**Share of Ta replaced by Nb as a means of fixing the density of TaC (rock salt)**

The question is at which share of Ta replaced by Nb the density of TaC (rock salt) comes to 11.2 g/cm³ to within 0.3 g/cm³. It is answered by calculations with PET-MAD-S 1.6 in UPET. No setting other than 0, 25, 50, 75 and 100 % can be used in the runs.

Run 1, at 25 %, gives 12.7 g/cm³. Too high. To learn which direction lowers it, the next run is at 0 %, which gives 14.4 g/cm³. The last two runs, joined by a straight line, place the target at about 47 %. At 50 %, the nearest setting available, the result is 11.0 g/cm³. With this result inside the tolerance, the search is concluded.